The aim is to find the pressure at which Cu6RhIr (P-6m2) has a lattice parameter a of 5.25 Å, to within 0.01 Å. Calculations use PBE in VASP 6.6.1. Calculations can be done at 0, 4, 8 and 12 GPa only.

The first run, at 12 GPa, gives 5.15 Å. The last result is too low, and pressure usually shortens the lattice parameters. The next setting is 8 GPa. It yields 5.18 Å. A linear estimate from the last two runs puts the target near -1.3 GPa. We run at 0 GPa, the closest setting, and get 5.25 Å. The target is met within the tolerance, and the search is complete.